### Finding the pressure that gives AlCu2Ag (F-43m) a chosen Fermi velocity

Problem: find the pressure for which the calculated Fermi velocity of AlCu2Ag (F-43m) lies within 0.01 ×10⁵ m/s of 12.67 ×10⁵ m/s. Method: WC, in SIESTA. Only the following settings are available for runs: 0, 1.5, 3 and 6 GPa.

The first run, at 6 GPa, gives 12.75 ×10⁵ m/s. The result at the extreme setting exceeds the target, which leaves settings on a single side. Of these, 3 GPa is the next to run, and it returns 12.69 ×10⁵ m/s. If the value changes linearly, the target lies at about 2.0 GPa. So we take 1.5 GPa, the nearest setting, and find 12.66 ×10⁵ m/s. We have reached the target of 12.67 ×10⁵ m/s within the tolerance, which ends the search.